**Finding the strain along [0001] under uniaxial stress that gives Fe2SbTe (P-6m2) a target Fermi velocity**

Target: a Fermi velocity of 3.55 ×10⁵ m/s ± 0.01 ×10⁵ m/s for Fe2SbTe (P-6m2). The setting varied is strain along [0001] under uniaxial stress, and each run is a PBEsol calculation in GPAW 26.7.0. The available settings are limited to -1.6, -0.8, 0, +0.8 and +1.6 %.

The first run, at 0 %, gives 3.46 ×10⁵ m/s.

The result is under the target, but one run alone gives no direction. At +0.8 %, the value is 3.40 ×10⁵ m/s.

That moved away from the target. Going the other way, to −1.6 %, yields 3.55 ×10⁵ m/s.

That lies close enough to 3.55 ×10⁵ m/s, and the search stops after three runs.